It was to be found which of 11 crystals of space group Pmm2 reaches a band gap of 3.72 eV, within 0.10 eV. For this, the candidates were calculated one at a time with GLLB-SC, using GPAW 26.7.0. The calculations were done on structures that had previously been relaxed with PBEsol.

For each candidate, the mean atomic mass, which was known beforehand, is given in the following table.

| candidate | mean atomic mass (u) |
|---|---|
| BeCd2HgTe4 | 118.1 |
| Ga8SbAs6P | 72.5 |
| ZnCdSeS | 72.2 |
| CaMgAsI | 66.6 |
| BeCd2HgS4 | 70.3 |
| Ga4As3P | 66.8 |
| Ba2ZrTiO6 | 51.0 |
| B3AsP2 | 28.2 |
| Cd3TeSeS | 96.0 |
| Al5GaAs6 | 54.5 |
| Ta2O5 | 63.1 |

Earlier results for crystals of space group Pmm2 show that those with a higher mean atomic mass mostly have a smaller band gap, and this was used to guide the choice of candidates. First, BeCd2HgS4 was calculated, with a result of 2.08 eV. To bring the result up, Ba2ZrTiO6 was taken next, as its mean atomic mass of 51.0 u is lower. It gave 4.54 eV. From a straight line through the last two results, a mean atomic mass of about 57.4 u would be needed. Al5GaAs6, with 54.5 u, is the closest of those left and gave 2.46 eV. No crystal meeting the criteria was identified in three runs. A mean atomic mass in the range 51.0 u to 54.5 u is indicated by the results and by the rule used for the search, but no candidate that has not yet been tried lies in that range. The best result, 4.54 eV, was obtained for Ba2ZrTiO6.